Finding a wanted mean nearest-neighbour distance among crystals of space group Pm that contain nitrogen

Using PET-MAD-S 1.6 in UPET, the mean nearest-neighbour distance is calculated for candidates from a set of 16 crystals of space group Pm that contain nitrogen, one after another, until one reaches 2.124 Å within 0.020 Å. Each candidate's mean atomic mass is known beforehand and appears in the following table.

```json
[
  {"candidate": "GaIn2N3", "mean atomic mass (u)": 56.90},
  {"candidate": "La2Y2N3F3", "mean atomic mass (u)": 55.46},
  {"candidate": "Li2SeC2SN2", "mean atomic mass (u)": 22.12},
  {"candidate": "Ta2MoCN2", "mean atomic mass (u)": 82.98},
  {"candidate": "ZrHf2CN2", "mean atomic mass (u)": 81.37},
  {"candidate": "Y2Sc3InN6", "mean atomic mass (u)": 42.63},
  {"candidate": "Al5GaIn2As5N3", "mean atomic mass (u)": 53.18},
  {"candidate": "YAl4Ga3N8", "mean atomic mass (u)": 32.38},
  {"candidate": "Sc2GaN3", "mean atomic mass (u)": 33.61},
  {"candidate": "Hf2GeN4", "mean atomic mass (u)": 69.38},
  {"candidate": "Zr5HfN4", "mean atomic mass (u)": 69.06},
  {"candidate": "GeSn2N4", "mean atomic mass (u)": 52.30},
  {"candidate": "NbV2CN2", "mean atomic mass (u)": 39.14},
  {"candidate": "ZrSi2N4", "mean atomic mass (u)": 29.06},
  {"candidate": "Sc2GaBN4", "mean atomic mass (u)": 28.31},
  {"candidate": "Al2In2AsN3", "mean atomic mass (u)": 50.07}
]
```

In earlier results for crystals of space group Pm that contain nitrogen, those with a higher mean atomic mass mostly had a larger mean nearest-neighbour distance. The search relies on this trend when choosing candidates. The first candidate is Zr5HfN4, whose mean nearest-neighbour distance comes out as 2.284 Å. Since the result is above the target, a crystal with a lower mean atomic mass is chosen next. This is La2Y2N3F3, whose mean atomic mass is 55.46 u, and its result is 2.340 Å. Here the rule of thumb fails: La2Y2N3F3 moves the result away from the target. The mean atomic mass alone cannot predict the outcome, so the search proceeds. Because the last result is too high, the search moves to a crystal with a lower mean atomic mass, namely Sc2GaN3 (33.61 u). The result is 2.018 Å. A linear estimate from the last two results suggests a mean atomic mass of roughly 40.80 u. The closest remaining candidate is NbV2CN2 (39.14 u), which yields 1.964 Å. With NbV2CN2, the result moves away from the target rather than toward it. The mean atomic mass is evidently not all that counts, and further candidates are needed. Because the last result is too low, the search moves to a crystal with a higher mean atomic mass, namely Al5GaIn2As5N3 (53.18 u). The result is 2.130 Å. This crystal meets the target of 2.124 Å within the tolerance, and the search ends after five runs.